# Pressure as a handle on the volume per atom of AlP (zinc blende)

The question is at which pressure the volume per atom of AlP (zinc blende) reaches 20.379 Å³, within 0.030 Å³. I answered it with PBE calculations in VASP. Runs are limited to 0, 1, 2 and 3 GPa, and no other settings are available.

I started at 0 GPa and got 20.860 Å³. The value so far is too high. Since pressure lowers the volume per atom, the next setting to try is 1 GPa, which gave 20.615 Å³. From the last two runs, a linear estimate gives about 2.0 GPa. The next run is at 2 GPa, the closest setting available, and it gives 20.385 Å³. This one is inside the tolerance, which ends the search.